# Matching a target band gap within a set of sheets that contain titanium

A search is made among 16 sheets that contain titanium for a band gap of 0.22 eV, within 0.03 eV. One candidate at a time is calculated, with LDA in CP2K.

Earlier calculations give the following values of mean nearest-neighbour distance for the candidates.

| candidate | form | mean nearest-neighbour distance (Å) |
|---|---|---|
| ZrTiSeO5 | single layer | 1.8817 |
| TiSe2 | turned 180°, Se over Se | 2.5133 |
| ZrTiSn2Se8 | single layer | 2.5788 |
| TiSnS4 | 2 layers | 2.4300 |
| ZrTiSnS6 | single layer | 2.4350 |
| ZrTiSeS5 | single layer | 2.3224 |
| TiS3 | single layer | 2.2310 |
| TiSnSe2S2 | single layer | 2.4910 |
| TiAsI | 2 layers | 2.5919 |
| ZrTiBr2 | turned 180°, Br over Ti | 2.6524 |
| TiSn2Se2S4 | 2 layers | 2.4903 |
| Ti2SeS3 | single layer | 2.3824 |
| ZrTiSeS2O3 | single layer | 1.9759 |
| TiIN | single layer | 2.2468 |
| TiSn2S6 | 2 layers | 2.4656 |
| TiVMo2Te8 | 2 layers | 2.6981 |

Among sheets that contain titanium, a larger mean nearest-neighbour distance has mostly gone with a smaller band gap in earlier results. The choice is guided by this.

TiSn2Se2S4 is calculated first. Its band gap comes out as 0.00 eV.

Too low. Next comes ZrTiSeS5, whose mean nearest-neighbour distance is smaller (2.3224 Å). Result: 0.47 eV.

From a straight line through the two latest results, a mean nearest-neighbour distance of about 2.4117 Å is expected to meet the target. TiSnS4, with 2.4300 Å, is nearest among the remaining ones. Result: 0.00 eV.

A straight line through the last two points meets the target at a mean nearest-neighbour distance of about 2.3796 Å. Ti2SeS3 is taken as nearest, at 2.3824 Å, and gives 0.23 eV.

With this, a crystal matching the target of 0.22 eV is identified. The search ends here.